Target volume per atom of LaFe3Sn2 (P6/mmm): search over the biaxial strain in the (0001) plane

The biaxial strain in the (0001) plane is varied until the volume per atom of LaFe3Sn2 (P6/mmm) lies within 0.050 Å³ of 19.390 Å³. The volume per atom is obtained with PBE in VASP 6.6.1. Only the settings -0.8, 0, +0.8 and +1.6 % are available for calculation.

Starting at 0 %, the result is 19.489 Å³.

The search has so far given a value that is too high. We used the fact that stretching a crystal usually gives it more volume to choose the next setting. That setting is -0.8 %. The result is 19.247 Å³.

No available setting meets the target of 19.390 Å³ within the tolerance. The target falls between the results for -0.8 % and 0 %, which are adjacent settings. Of these two, 0 % comes closest, with 19.489 Å³. Linear interpolation places the target at about -0.33 %.